Which of 14 crystals of three elements has a minimum direct gap of 4.0 eV, within 0.1 eV? We calculate the minimum direct gap with TASK in GPAW, one candidate at a time. Before these calculations, all structures were relaxed with r2SCAN. Here is the mean atomic mass of each candidate, known before the search begins.

```
candidate                   mean atomic mass (u)
TaRuBi (half-Heusler)                     163.67
AgPO3 (R-3)                                37.37
Zr3HfS8 (P-43m)                            59.05
SiGeO4 (Pnc2)                              27.45
ZrSeO (P4/nmm)                             62.06
Be2SeS (P-4m2)                             32.26
GaAgTe2 (I-42d)                           108.20
Zr2N2O (I4/mmm)                            45.29
CsSnBr3 (cubic perovskite)                 98.27
SrAl2P2 (P6_3/mmc)                         40.71
SiGeO4 (P2_1/c)                            27.45
ZnSiO3 (R-3c)                              28.29
LiIrS2 (P-3m1)                             65.82
CsPbBr3 (cubic perovskite)                115.96
```

For crystals of three elements, earlier results point to an opposite trend: a higher mean atomic mass mostly means a smaller minimum direct gap. That trend guides our choice.

1. Our first calculation is for Zr2N2O, with a result of 2.8 eV.
2. We are too low, which points to a crystal with a lower mean atomic mass. With 27.45 u, SiGeO4 (Pnc2) fits, and it gives 5.1 eV.
3. A straight line through the last two results puts the target at a mean atomic mass of about 35.98 u. Of the candidates left, AgPO3 comes nearest (37.37 u), and it gives 2.4 eV.
4. A linear estimate from the last two results suggests a mean atomic mass of roughly 31.49 u. Be2SeS, with 32.26 u, is the nearest candidate left, and its result is 4.0 eV.

This crystal matches the target of 4.0 eV, so the search ends after four runs.